Among 9 films that contain copper, we seek one with a work function of 3.86 eV, allowing a deviation of 0.06 eV. Each candidate is calculated separately with PBEsol, using GPAW 26.7.0. Earlier calculations give the mean nearest-neighbour distance of each candidate, and these values are listed in the following table.

| candidate | crystal structure | film | mean nearest-neighbour distance (Å) |
|---|---|---|---|
| Ti2Cu(100) | I4/mmm | 7.2 Å | 2.65 |
| Zr2Cu(110) | I4/mmm | 11.3 Å | 2.74 |
| Ni2Cu5Au3(110) | – | 10 Å, Ni at the surface | 2.53 |
| Mg2CuAu(110) | – | 9 Å, Cu at the surface | 2.70 |
| SrNiCuAs2(100) | I-4m2 | 6.2 Å | 2.49 |
| Cu3Se2(100) | P-42_1m | 6.2 Å | 2.33 |
| AlCo2Cu2(110) | Imm2 | 4.1 Å | 2.40 |
| CuS2(001) | Pa-3 | 5.7 Å | 2.16 |
| TiCuRu2(110) | P4/mmm | 4.3 Å | 2.52 |

The choice of candidates followed a trend seen in earlier results for films that contain copper, where a larger mean nearest-neighbour distance mostly comes with a smaller work function. The search starts with Ni2Cu5Au3(110), whose work function comes out at 4.83 eV. Since the value lies above the target, the search moves to a larger mean nearest-neighbour distance and takes Zr2Cu(110) (2.74 Å), which yields 3.90 eV. That result matches the target of 3.86 eV, so this crystal is the one that was sought.